## Choosing the strain along [0001] under uniaxial stress that gives GaN (wurtzite) a target minimum direct gap

The aim is to find the strain along [0001] under uniaxial stress at which the minimum direct gap of GaN (wurtzite) reaches 1.95 eV within 0.01 eV. Each run uses PBE in FLEUR. The crystal structures had been relaxed beforehand with a different method, PBEsol. Only the settings -1.6, -0.8, 0, +0.8 and +1.6 % are available for calculation.

At +0.8 %, the first run yields 1.88 eV.
Too low a value results. A second run at +1.6 % is made to find the direction and gives 1.81 eV.
A linear estimate from the last two runs places the target near 0.00 %. The run at 0 %, the nearest available setting, gives 1.95 eV.
This result matches the target of 1.95 eV within the tolerance. The search ends here, after three runs.